### Tuning the band gap of WMoS4 (Pmma) by pressure

Target: a band gap of 0.847 eV for WMoS4 (Pmma), within 0.010 eV. Variable: pressure. Method: r2SCAN+rVV10 in the unnamed plane-wave code. The set of possible settings is fixed. It consists of 0, 1, 2, 3 and 4 GPa.

Start at 0 GPa. Result: 0.990 eV. A value that is too high at an end setting leaves one direction open. The search takes that direction. 2 GPa gives 0.842 eV. The result is close enough to the target 0.847 eV. No further run is needed. By interpolation, the value would be exactly 0.847 eV at about 1.93 GPa.